In this exercise, the biaxial strain in the (110) plane is varied until the density of ZnO (rock salt) lies within 0.010 g/cm³ of 6.616 g/cm³. The density is calculated with SevenNet-l3i5 in SevenNet. You may choose from -3, -2, -1 and 0 %, and no other settings are possible.

A first calculation at −2 % yields 6.756 g/cm³. So far the result is too high, and it is known that stretching a crystal usually lowers its density. The search therefore continues with −1 % and obtains 6.690 g/cm³. A straight line through the last two runs reaches the target at about +0.1 %. The nearest available setting is 0 %, which gives 6.622 g/cm³. The target of 6.616 g/cm³ is now met within the tolerance, and the search is complete.